The aim is to find which of 10 crystals of space group Pmn2_1 that contain tellurium has a formation energy of -1.0103 eV/atom to within 0.0400 eV/atom. Candidates are taken one at a time and calculated with PBEsol in Quantum ESPRESSO.

Below are the candidates together with their known mean atomic mass.

| candidate | mean atomic mass (u) |
|---|---|
| Mg2TeSe | 64 |
| TaBiTe4 | 150 |
| CdPbTe2 | 144 |
| OsSnTe | 146 |
| Zn2TeSe | 84 |
| FeTeS | 72 |
| Ba2CdHgTe4 | 137 |
| Mg2TeS | 52 |
| VSbTe4 | 114 |
| GaInTeS | 86 |

Earlier results for crystals of space group Pmn2_1 that contain tellurium show that those with a higher mean atomic mass mostly also have a higher formation energy. We used this to guide the choice of candidates. For TaBiTe4, the first candidate, the calculated formation energy is -0.1626 eV/atom. Too high, so we move to a lower mean atomic mass. The candidate FeTeS has 72 u and gives -0.3609 eV/atom. The result is above the target. We therefore pick Mg2TeS, whose mean atomic mass is lower at 52 u, and obtain -1.0855 eV/atom. A straight-line estimate through the latest two results gives a mean atomic mass of about 54 u. Of the candidates not yet calculated, Mg2TeSe lies nearest, at 64 u, and yields -1.0035 eV/atom. This crystal is the one the search was after. Finding it took four runs in total.